Here 10 crystals that contain silicon are screened for a Young's modulus of 143.4 GPa, within 8.0 GPa. The Young's modulus of each candidate is computed separately with PET-OMat-S in UPET 0.3.1.

The candidates are listed below together with their volume per atom. Each value is taken from earlier calculations.

| candidate | structure | volume per atom (Å³) |
|---|---|---|
| Hf2SiC3 | Cm | 12.24 |
| TiNbSi2 | Immm | 15.37 |
| FeCo3Si2 | Cm | 10.82 |
| Co2Ni4PtIrSi8 | Pm | 12.84 |
| Si4SnC | P2/c | 18.22 |
| NiPtSiGe | P2_1 | 14.42 |
| Si5PbN8 | R-3m | 9.62 |
| CoNiRu2Si8 | Cm | 13.88 |
| CaIn2Si2 | P4mm | 28.47 |
| VCo2WSi2 | Pmc2_1 | 12.34 |

Earlier results for crystals that contain silicon show that those with a larger volume per atom mostly have a lower Young's modulus. This guides the choice of candidates.

Co2Ni4PtIrSi8 is calculated first. The result is 198.1 GPa.

Since the result lies above the target, a crystal with a larger volume per atom is taken next: NiPtSiGe, at 14.42 Å³, which gives 122.7 GPa.

Line through the last two results: volume per atom ≈ 13.99 Å³. Nearest candidate left is CoNiRu2Si8 at 13.88 Å³. It gives 149.1 GPa.

The result meets the target of 143.4 GPa within the tolerance. This crystal is the one sought, and the search ends after three runs.